Sifting through crystals that contain silver in pursuit of a given Young's modulus

We look for a crystal with a Young's modulus of 55.07 GPa, within 7.00 GPa, among 11 crystals that contain silver, calculating one candidate after another with PET-OMat-S in UPET.

Here are the candidates alongside their volume per atom, as found in earlier calculations.

| candidate | structure | volume per atom (Å³) |
|---|---|---|
| BaGa4Ag3 | P4/mmm | 22.845 |
| LiNi2Ag3H4 | Amm2 | 10.283 |
| NiAg2 | Immm | 15.323 |
| AgRu3 | I4/mmm | 14.569 |
| CoNiCuAgSn4 | P2/m | 19.264 |
| Al2Cu2Ag | R-3m | 14.553 |
| AgGaS2 | I-42d | 22.113 |
| TaAgO3 | cubic perovskite | 12.774 |
| Ag2AuRu | Pmm2 | 16.711 |
| AgPtW2 | Pmm2 | 15.989 |
| ScZn3Ag4 | Im-3m | 17.412 |

Among crystals that contain silver, a larger volume per atom has usually gone together with a lower Young's modulus. That pattern steers the search.

1. The search opens with AgRu3, and the result is 263.17 GPa.
2. Since the value is above the target, a crystal with a larger volume per atom comes next. BaGa4Ag3, whose volume per atom is 22.845 Å³, yields 39.34 GPa.
3. A linear estimate from the two latest results places the target at about 22.263 Å³ in volume per atom. AgGaS2, at 22.113 Å³, is the closest remaining candidate, giving 54.56 GPa.

With that result, the search has found its crystal, after three runs.